# The change in volume per atom of lanthanum-doped crystals: a targeted screening

This search looks among 9 lanthanum-doped crystals for one whose change in volume per atom is 7.263 % within 0.300 %, calculating candidates one by one with r2SCAN+rVV10 in the unnamed code.

Earlier calculations provide the distance to the site's neighbours for every candidate, as summarised below.

| candidate | crystal structure | defect | mean distance to neighbours (Å) |
|---|---|---|---|
| Ba3NaRu2O9 | P6_3/mmc | La-doped, cell of 30 atoms | 2.869 |
| Sc2O3 | C2/m | La-doped, cell of 30 atoms | 2.376 |
| WS2 | P6_3/mmc | La-doped, cell of 24 atoms | 2.676 |
| CaHf2PbO6 | Imm2 | La-doped, cell of 40 atoms | 2.478 |
| TiO2 | I4_1/amd | La-doped, cell of 30 atoms | 2.308 |
| SrC2 | I4/mmm | La-doped, cell of 24 atoms | 2.841 |
| Ba3P4 | Fdd2 | La-doped, cell of 28 atoms | 3.151 |
| SrTaNO2 | C2/m | La-doped, cell of 40 atoms | 2.811 |
| MoTe2 | P6_3/mmc | La-doped, cell of 24 atoms | 3.013 |

Earlier results for lanthanum-doped crystals show that those with a larger distance to the site's neighbours mostly have a smaller change in volume per atom, and this guided the choice of candidates.

The search starts with La-doped Ba3P4, for which the change in volume per atom is −2.037 %. With the result too low, the search moves to La-doped CaHf2PbO6, whose distance to the site's neighbours of 2.478 Å is smaller, and obtains 1.085 %. This is too low, so a crystal with a smaller distance to the site's neighbours comes next: La-doped TiO2, whose distance to the site's neighbours is 2.308 Å. It gives 7.311 %. Its value matches the target of 7.263 % within the tolerance, so this crystal is the one the search was looking for.